Here the aim is to find, among 9 crystals of four elements, one with a minimum direct gap of 0.832 eV, within 0.100 eV. The calculations use PBEsol in GPAW 26.7.0 with local orbitals and cover one candidate at a time. The geometry of each crystal was relaxed beforehand, using PBE.

The candidates and their known values of mean atomic mass are shown below.

```
candidate    structure  mean atomic mass (u)
LiScAs2O7           C2                 28.52
AlGaInAs3         Imm2                 72.72
ScTaPb2O6         Amm2                 73.63
MgCd2Te2Se        P3m1                 97.22
BaNb2Bi2O11       R-3m                 57.32
ZrZnB2O6           R-3                 27.42
ZrMoH2O6           R-3                 28.52
HfSiGe2O8          P-1                 39.99
SiGe2SnO8          P-1                 35.00
```

Among crystals of four elements, the mean atomic mass and the minimum direct gap mostly move in opposite directions. So a higher mean atomic mass points to a smaller minimum direct gap. This guides the next choice.

AlGaInAs3 is the first candidate. Its minimum direct gap is 0.230 eV. This lies below the target. A crystal with a lower mean atomic mass is tried next: BaNb2Bi2O11, at 57.32 u. The result is 0.592 eV. A straight line through the last two results puts the target at a mean atomic mass of about 47.11 u. Of the candidates left, HfSiGe2O8 comes nearest, at 39.99 u. It gives 1.882 eV. The wanted mean atomic mass lies between 39.99 u and 57.32 u, judging by the results and the rule that guided the search. No untried candidate falls in this range. The search therefore ends here, after three runs. The closest value was 0.592 eV, for BaNb2Bi2O11.